Of 13 crystals that contain carbon, which reaches a mean nearest-neighbour distance of 1.4847 Å, within 0.0300 Å? Calculations with LDA in SIESTA answer this, one candidate at a time.

Known mean atomic mass of the candidates:

<table>
<tr><th>candidate</th><th>structure</th><th>mean atomic mass (u)</th></tr>
<tr><td>NbC</td><td>WC type</td><td>52.46</td></tr>
<tr><td>Hf2NbMoC4</td><td>Cmm2</td><td>74.23</td></tr>
<tr><td>Ta2CN</td><td>P-3m1</td><td>96.98</td></tr>
<tr><td>MgCN2</td><td>P6_3/mmc</td><td>16.08</td></tr>
<tr><td>NbSiC2</td><td>P6_3mc</td><td>36.25</td></tr>
<tr><td>Ge2Sn3C</td><td>I-4m2</td><td>85.57</td></tr>
<tr><td>ZrHf3CN3</td><td>R3m</td><td>85.09</td></tr>
<tr><td>Ti2C</td><td>R-3m</td><td>35.91</td></tr>
<tr><td>ZrVC2</td><td>P4/mmm</td><td>41.55</td></tr>
<tr><td>ZrSi4Ge2C3</td><td>Imm2</td><td>38.49</td></tr>
<tr><td>Ti2AlC</td><td>P6_3/mmc</td><td>33.68</td></tr>
<tr><td>ZnCN2</td><td>R-3m</td><td>26.35</td></tr>
<tr><td>In2CS</td><td>P3m1</td><td>68.43</td></tr>
</table>

For crystals that contain carbon, earlier results link a higher mean atomic mass to a larger mean nearest-neighbour distance in most cases. The choice follows this rule. First candidate: Ge2Sn3C. Its mean nearest-neighbour distance comes out as 2.4503 Å. The value lies above the target, so MgCN2 is chosen for its lower mean atomic mass, 16.08 u. It yields 1.4739 Å. The result is within the tolerance. This crystal is the one sought, found after two runs.